Which of 15 crystals of space group P3m1 that contain tin has a minimum optical phonon frequency of 46 cm⁻¹, within 2 cm⁻¹? The minimum optical phonon frequency is calculated with PET-OMat-S in UPET 0.3.1, one candidate at a time.

Earlier calculations provide the bulk modulus for all candidates, as shown here.

| candidate | bulk modulus (GPa) |
|---|---|
| Si3Sn2C | 73.76 |
| CoAgAu4Sn6 | 69.01 |
| HfSi5SnC5 | 153.20 |
| CoCuPdSn | 99.22 |
| CuAgAu3Sn3 | 74.24 |
| MgCdSnS3 | 63.94 |
| PtSnPb4C4 | 79.39 |
| CuAg2Sn | 75.53 |
| VSnPbC | 63.38 |
| TaSi2SnC2 | 158.75 |
| NiAg2Sn | 79.92 |
| Li18Si3Sn5 | 32.30 |
| Ge4SnC3 | 91.36 |
| Si6Ge5Sn | 67.79 |
| CdSnSb2 | 35.33 |

Among crystals of space group P3m1 that contain tin, a higher bulk modulus has mostly gone with a higher minimum optical phonon frequency in earlier results. The choice of the next candidate relies on this, within crystals of space group P3m1 that contain tin only.

1. Ge4SnC3 comes first and gives 58 cm⁻¹.
2. Too high: the search moves to a lower bulk modulus, choosing CoAgAu4Sn6 (69.01 GPa). The result is 28 cm⁻¹.
3. A linear estimate through the last two points gives a bulk modulus of about 82.42 GPa, so NiAg2Sn, at 79.92 GPa, is next. It yields 47 cm⁻¹.

With this result the crystal meets the target of 46 cm⁻¹, after three runs in all.